## Locating a given band gap among crystals that contain gallium

Among 13 crystals that contain gallium, a crystal with a band gap of 1.52 eV, to within 0.10 eV, was sought. Candidates were calculated one after another with PBEsol, using SIESTA 5.4.2.

The mean atomic mass of each candidate was already known and is listed in the following table.

| candidate | mean atomic mass (u) |
|---|---|
| AlGa3AsP3 (Cm) | 50.50 |
| AlGa4Sb4As (Cm) | 86.78 |
| GaNi6Si2 (P-62m) | 53.12 |
| GaCuS2 (R-3m) | 49.35 |
| ZnAlGaO4 (R3m) | 32.30 |
| GaIn4Bi3As2 (I-4m2) | 130.58 |
| ScGaAg2S4 (I-42m) | 57.33 |
| LaGa3Pd2 (P6/mmm) | 93.49 |
| Sc3GaO6 (R3) | 30.06 |
| GaIn3Sb4 (Pm) | 112.65 |
| ScGaN2 (I4_1/amd) | 35.67 |
| GaBN2 (R3m) | 27.14 |
| Ga3AgAs2Te2 (P-4m2) | 90.26 |

The choice of candidates was guided by earlier results for crystals that contain gallium, in which the band gap was mostly smaller where the mean atomic mass was higher.

LaGa3Pd2 was calculated first, and its band gap was found to be 0.00 eV.

Being too low, the result led to the choice of GaNi6Si2, a crystal with a lower mean atomic mass of 53.12 u, which yielded 0.00 eV.

To raise the result, a candidate with a lower mean atomic mass was selected, namely GaBN2 (27.14 u). It gave 2.78 eV.

A straight line through the last two results put the target at a mean atomic mass of about 38.92 u. Of the candidates left, ScGaN2 came nearest, at 35.67 u, and it gave 1.46 eV.

The value agreed with the target of 1.52 eV, so this crystal was taken as the one sought.